The aim here is to find the biaxial strain in the (0001) plane at which the in-plane stress of In2Se3 (R-3c) reaches 0.874 GPa, within 0.200 GPa. Calculations with PBE in Quantum ESPRESSO provide the answer. Because runs can only be performed at -1.6, -0.8, +0.8 and +1.6 %, the question comes down to choosing among these settings.

To begin with, a run at −0.8 % gives −0.873 GPa.

So far the result is too low. Physics offers a guide here: more stretching needs more tensile stress. Following that hint, the next run uses +0.8 % and yields 0.829 GPa. That is within the tolerance, so the search ends there, after two runs.